# Maximum zone-centre phonon frequency without LO shift as a selection criterion for crystals that contain lead

A maximum zone-centre phonon frequency without LO shift of 774.0 cm⁻¹, within 20.0 cm⁻¹, is the target of this search among 11 crystals that contain lead. For each candidate, the maximum zone-centre phonon frequency without LO shift is obtained from a separate PBE calculation in the unnamed code.

The volume per atom of each candidate, known from earlier calculations, is listed below.

| candidate | volume per atom (Å³) |
|---|---|
| Pb4TeSeS2 (R3m) | 29.8 |
| ZnPbTeSe (P3m1) | 33.7 |
| Ge3PbO8 (Cmmm) | 10.9 |
| Fe3Pb (Fm-3m) | 14.5 |
| Ba2ZrPbO6 (P4/mmm) | 15.7 |
| Sr2ZrPbO6 (P4/mmm) | 15.1 |
| HfAl2PbO6 (P4/mmm) | 10.4 |
| ScPb2SbO6 (P4/mmm) | 13.8 |
| MgZn2PbTe4 (P-4m2) | 35.0 |
| BaSrHfPbO6 (Pmm2) | 15.3 |
| ZnPbSe2 (P3m1) | 30.8 |

In earlier results for crystals that contain lead, the maximum zone-centre phonon frequency without LO shift is mostly lower when the volume per atom is larger. The selection of candidates is based on this.

The calculation of ZnPbSe2 is carried out first and gives 191.3 cm⁻¹.

A smaller volume per atom is sought in the next candidate because the last result lies below the target. This leads to Ge3PbO8, with 10.9 Å³, which gives 743.6 cm⁻¹.

The last result falls short of the target. A candidate with a smaller volume per atom is therefore calculated: HfAl2PbO6 (10.4 Å³), which yields 818.1 cm⁻¹.

The search was ended at this stage. According to the guiding rule and the values computed so far, a volume per atom between 10.4 Å³ and 10.9 Å³ would be required. None of the untried candidates has a volume per atom in that range. The closest value, 743.6 cm⁻¹, was obtained for Ge3PbO8.